ZnCdTe2 (P3m1): setting the volume per atom by way of the biaxial strain in the (0001) plane

The question here is at which biaxial strain in the (0001) plane the volume per atom of ZnCdTe2 (P3m1) reaches 31.0 Å³, within 0.1 Å³, and we answer it with bond-order calculations in LAMMPS. Keep in mind, though, that runs are possible at -0.8, 0, +0.8 and +1.6 % and nowhere in between.

The first run is at 0 %, and it comes out at 30.7 Å³.

What we have so far is too low. Physics helps here: stretching a crystal usually gives it more volume. Following that, the next setting is +0.8 %, and it gives 31.0 Å³. This lands close enough to 31.0 Å³, so we are done after two runs.